Question: which of the 11 crystals of space group Amm2 has a Young's modulus of 86 GPa, within 10 GPa? I calculate the Young's modulus with PET-OMat-S in UPET, one candidate at a time.

I collect the mean nearest-neighbour distance of each candidate from earlier calculations in the table below.

| candidate | mean nearest-neighbour distance (Å) |
|---|---|
| TaCo4Ir2W | 2.579 |
| AuPd5Sn2 | 2.822 |
| MnCu7Sb4 | 2.621 |
| Co5PtSi3 | 2.270 |
| Ta2Cr3CN4 | 2.096 |
| CrCoB2 | 1.976 |
| MgCdHg2Te3S | 2.706 |
| In12FeOs3 | 2.675 |
| ZrNbAg2 | 2.760 |
| Fe2CoNiPd2 | 2.570 |
| CuAg11Sn4 | 2.929 |

For crystals of space group Amm2, earlier results suggest that the Young's modulus is mostly lower where the mean nearest-neighbour distance is larger. I pick candidates on that basis.

First candidate: Ta2Cr3CN4. Its Young's modulus comes out as 486 GPa. The result is too high. Next is CuAg11Sn4, with a mean nearest-neighbour distance of 2.929 Å, which is larger. It gives 44 GPa. Drawing a straight line through the last two points, I expect the target near a mean nearest-neighbour distance of 2.850 Å. I take AuPd5Sn2 (2.822 Å) and get 87 GPa. This is the crystal sought. Search finished after three runs.